**Reaching a set mean nearest-neighbour distance in WMoN2 (P-6m2) by changing the thickness of a film with (11-20) faces**

The question is at which thickness of a film with (11-20) faces the mean nearest-neighbour distance of WMoN2 (P-6m2) reaches 2.101 Å, within 0.001 Å. We answer it with PBEsol calculations in Quantum ESPRESSO. Any run has to use one of 4.3, 5.7, 7.1 and 8.5 Å. Settings in between are not available.

At 4.3 Å the result is 2.071 Å.

The first run used a setting at the end of the range. Its result was too low. Only settings on one side remain. The next run uses 7.1 Å. It gives 2.102 Å.

The result matches 2.101 Å within the tolerance, which ends the search after two runs.